For Hf4C3N (Pm-3m), the task is to find the biaxial strain in the (001) plane at which the density comes to 12.685 g/cm³, give or take 0.020 g/cm³. The runs were done with CHGNet 0.3.0 in the chgnet package. Since the calculations can only be done at 0, +0.8, +1.6 and +2.4 %, the question really comes down to which of these settings gets closest.

A first run at 0 % gives 12.871 g/cm³. The current result is too high, and stretching a crystal usually lowers its density. Putting those two together, the next setting to try was +0.8 %. It gave 12.778 g/cm³. From the last two runs, a linear estimate gives about +1.60 %. Taking the nearest available setting, +1.6 %, the result is 12.673 g/cm³. This is close enough to the target of 12.685 g/cm³, and the search ends after three runs.